# Selecting one of the crystals of 5 elements by its band gap

The question is which of 14 crystals of 5 elements has a band gap of 4.7 eV, within 0.2 eV. I calculate the band gap with HSE03 in VASP 6.6.1, one candidate at a time. Before these calculations, all structures had been relaxed with r2SCAN. For each candidate I already have the mean atomic mass:

| candidate | structure | mean atomic mass (u) |
|---|---|---|
| AlGaInBiSb4 | I-4 | 113.44 |
| BaCaCoWO6 | F-43m | 51.62 |
| BaSrZrHfO6 | P4/mmm | 59.07 |
| Rb2NaTi2AgO6 | C2 | 41.13 |
| Cs2SnI4BrCl | I4mm | 111.94 |
| AlInAg2W4O16 | P2 | 56.20 |
| ZnCu2GeTeSe3 | P1 | 78.70 |
| MgAl2In2CdS8 | Imm2 | 48.34 |
| GeSnSb2Te4Se | Cm | 113.80 |
| Sr2CaMgC4O12 | Pm | 23.98 |
| K3NaTeSeO8 | P3m1 | 33.92 |
| LaNbSiGeO8 | I-4m2 | 38.38 |
| KLaHfTiO6 | F-43m | 50.04 |
| Sc4AlGaIn2N8 | Fmm2 | 38.64 |

Earlier results for crystals of 5 elements show that those with a higher mean atomic mass mostly have a smaller band gap. This relation guides the choice among the candidates.

The first candidate is AlGaInBiSb4, with a band gap of 0.0 eV.

Since the result is below the target, I picked a crystal with a lower mean atomic mass: Sc4AlGaIn2N8, at 38.64 u. It gives 2.4 eV.

Below the target, so next comes Sr2CaMgC4O12, whose mean atomic mass is lower at 23.98 u. It gives 6.2 eV.

A linear estimate from the last two results points to a mean atomic mass near 29.77 u. The closest remaining crystal is K3NaTeSeO8, at 33.92 u, which gives 4.5 eV.

That is within tolerance of the target, so this is the crystal the search was for.